Selecting one of the films that contain tellurium by its electron affinity

Target: an electron affinity of 3.51 eV, within 0.04 eV. Candidates: 12 films that contain tellurium. Each is calculated with HSE03 in VASP, one at a time. Structures were taken from an earlier relaxation with PBEsol. The table below lists the band gap of each candidate from earlier calculations.

```
candidate,crystal structure,film,band gap (eV)
Ag6TeO6(11-20),R-3,10.3 Å,1.134
ScAlTeC(11-20),R3m,15.2 Å,0.941
Zn5TeSe2S2(100),Imm2,6.0 Å,2.071
Zn2TeS(11-20),P3m1,8.1 Å,2.762
GeSnTeSe(11-20),R3m,6.3 Å,0.551
PbTe(001),rock salt,9.6 Å,1.062
Hg3Te2Se(100),I-4m2,9.1 Å,0.981
Pb5TeSe2S2(11-20),R-3m,8.6 Å,1.483
MgZnHgTe3(100),Imm2,11.2 Å,1.796
CdTe(10-10),wurtzite,4.0 Å,2.380
Ge2SnTe3(010),Cm,4.2 Å,0.768
Pb2TeS(110),P4/mmm,6.3 Å,1.154
```

Earlier data on films that contain tellurium show a trend. A larger band gap mostly comes with a smaller electron affinity. We start with Ge2SnTe3(010), which gives 3.75 eV. The result exceeds the target. We move to Ag6TeO6(11-20), with a larger band gap of 1.134 eV, and get 4.45 eV. The result for Ag6TeO6(11-20) moved away from the target, against the rule of thumb. The band gap is not all that counts. The search continues. To bring the value down, a crystal with a larger band gap is chosen. This is Zn2TeS(11-20) (2.762 eV), which gives 3.12 eV. The linear estimate for the band gap is about 2.285 eV. CdTe(10-10) comes closest among the remaining candidates, at 2.380 eV. Result: 3.27 eV. Drawing a straight line through the last two results gives a band gap near 1.769 eV. Next is MgZnHgTe3(100), with 1.796 eV. It gives 3.77 eV. Linear estimate: a band gap of about 2.100 eV. Nearest candidate left: Zn5TeSe2S2(100), with 2.071 eV. Result: 3.50 eV. This is the crystal sought. The search ends after six runs.